Using PBEsol in VASP, we calculate the volume per atom of Sr2CaRuO6 (I4/m) at several values of the biaxial strain in the (001) plane until it reaches 12.97 Å³, within 0.02 Å³. Calculations are available only at -2.4, -1.6, -0.8 and 0 %, so the answer has to be chosen from among these settings.

We begin at 0 % and obtain 13.38 Å³. As the value we have is too high, we use the fact that stretching a crystal usually gives it more volume to decide where to go next. This points to -1.6 %, for which the calculation gives 13.11 Å³. Drawing a straight line through the last two results, we expect the target near -2.43 %. We therefore run at -2.4 %, the closest available setting, and obtain 12.97 Å³. That is close enough to the target, and the search is complete after three runs.